### Al2Ga (I4/mmm): lattice parameter a as controlled by pressure

The aim is to find the pressure at which Al2Ga (I4/mmm) has a lattice parameter a of 2.85 Å (tolerance 0.01 Å). Calculations were run with PET-OMAD-S in UPET. The available settings are limited to 0, 2.5, 5 and 7.5 GPa.

Run 1 is at 7.5 GPa and gives 2.80 Å. The value so far is too low. Since pressure usually shortens the lattice parameters, the next run used 2.5 GPa, which gave 2.85 Å. The result falls within the tolerance, which completes the search.